# Search of crystals that contain cadmium for a set value of minimum direct gap

The aim is to find which of 11 crystals that contain cadmium has a minimum direct gap of 1.64 eV, to within 0.05 eV. The minimum direct gap is calculated with PBE0@PBE in GPAW 26.7.0, one candidate at a time. Before these calculations, the crystal structures were relaxed with r2SCAN.

Each candidate is listed below together with its mean atomic mass, which is already known.

| candidate | structure | mean atomic mass (u) |
|---|---|---|
| ZnCd2HgSe4 | P3m1 | 101 |
| Cd3Se2S | P3m1 | 88 |
| Mg2ZnCd3O6 | P2/m | 46 |
| CdPb3Se4 | C2/m | 131 |
| Cd2HgTe2S | Imm2 | 119 |
| Cd4Si3GeN8 | P1 | 45 |
| Cd5SeS4 | Cm | 77 |
| Zn3CdSe3S | R3m | 72 |
| CdSnO2 | P2_1/m | 66 |
| CdSnO3 | Cm | 56 |
| Zn3CdO4 | Amm2 | 47 |

Among crystals that contain cadmium, a higher mean atomic mass has mostly gone with a smaller minimum direct gap in earlier results, and the choice of candidates is guided by this. First, Cd5SeS4 is calculated, giving a minimum direct gap of 2.44 eV. Since the result exceeds the target, Cd2HgTe2S is chosen next for its higher mean atomic mass of 119 u. Its value is 1.46 eV. A linear estimate from the last two results places the target at a mean atomic mass of about 111 u. The nearest remaining candidate is ZnCd2HgSe4, at 101 u, which yields 1.63 eV. This is the crystal sought, as its value is close enough to 1.64 eV.